Among 15 crystals that contain aluminium, a crystal with a minimum direct gap within 0.200 eV of 5.401 eV is sought. Each candidate is calculated in turn with PBEsol, using VASP.

Each candidate's mean atomic mass is known beforehand and is given here.

\begin{tabular}{lrr}
\hline
candidate & structure & mean atomic mass (u) \\
\hline
LaScAl2O6 & R3 & 33 \\
LaLuAl2O6 & Pm & 46 \\
AlPO4 & P6\_422 & 20 \\
AlGa3InAs5 & Imm2 & 73 \\
LaAl2BiO6 & P-3m1 & 50 \\
La2YAlO6 & Amm2 & 49 \\
Al3GaAs2P2 & R3m & 45 \\
ScAl3O6 & P-3m1 & 22 \\
AlGaIn2As4 & I-4 & 78 \\
Al3GaSb2As2 & Amm2 & 68 \\
YAlAsP & R3m & 55 \\
LuAl3N4 & P3m1 & 39 \\
Al2GaIn2P5 & Cm & 51 \\
Sc2AlIn3N6 & Pm & 45 \\
VAlO4 & I4\_1/a & 24 \\
\hline
\end{tabular}

Since earlier results for crystals that contain aluminium mostly pair a higher mean atomic mass with a smaller minimum direct gap, the candidates are chosen accordingly. A first calculation for VAlO4 gives 2.001 eV. The value is too low, so we turn to AlPO4, whose mean atomic mass is lower at 20 u. Its result is 5.507 eV. This crystal meets the target of 5.401 eV within the tolerance, and the search stops.